So for ZrTi2VC4 (C2/m), we're looking for the biaxial strain in the (001) plane where the volume per atom comes out at 10.41 Å³, within 0.03 Å³. The runs are r2SCAN, done in VASP 6.6.1. We can't pick any setting we like. We can run at -3.6, -2.4, -1.2 and 0 %, and only there.

We start at 0 %. That gives 10.59 Å³.

Our value is too high. Because stretching a crystal usually gives it more volume, the next step is −1.2 %. It gives 10.41 Å³. This one is within the tolerance. So we are finished. It took two runs.